Which of 12 crystals of three elements has an effective hole mass of 0.265 mₑ, within 0.010 mₑ? I calculated the effective hole mass with RPBE+D3 in VASP, one candidate at a time.

Here is the minimum direct gap of each candidate, as found in earlier calculations.

```
candidate	structure	minimum direct gap (eV)
AlInAs2	Pmn2_1	0.609
CaLiBi	P4/nmm	0.811
Al2SbAs	P-4m2	0.787
AlInP2	Pmn2_1	1.554
InAlSb2	Pmn2_1	0.402
Ga3AlAs4	Amm2	0.662
InAlN2	Pmn2_1	1.011
MgZn2O3	I-4m2	1.476
AlB3As4	P-43m	0.879
In2SeS	Pmn2_1	1.461
GaBP2	P-4m2	0.805
Al2TeSe	R3m	1.288
```

Earlier results offer a useful hint for crystals of three elements. Those with a larger minimum direct gap mostly also have a larger effective hole mass, so I chose with that in mind.

I started with InAlSb2, which gives 0.084 mₑ.

That is too low, so next comes a crystal with a larger minimum direct gap: Al2SbAs, with 0.787 eV. It gives 0.195 mₑ.

Drawing a straight line through the last two results, I expect the target near a minimum direct gap of 1.030 eV. The closest candidate left is InAlN2, at 1.011 eV, which gives 0.437 mₑ.

Fitting a straight line to the last two results suggests a minimum direct gap of about 0.852 eV. The nearest remaining candidate, AlB3As4 with 0.879 eV, gives 0.220 mₑ.

After four runs, the search ends without a match. Going by the results so far and the rule I used to steer the search, the crystal I was after should have a minimum direct gap between 0.879 eV and 1.011 eV. Yet none of the candidates I had not tried falls in that range. The closest I came was AlB3As4, at 0.220 mₑ.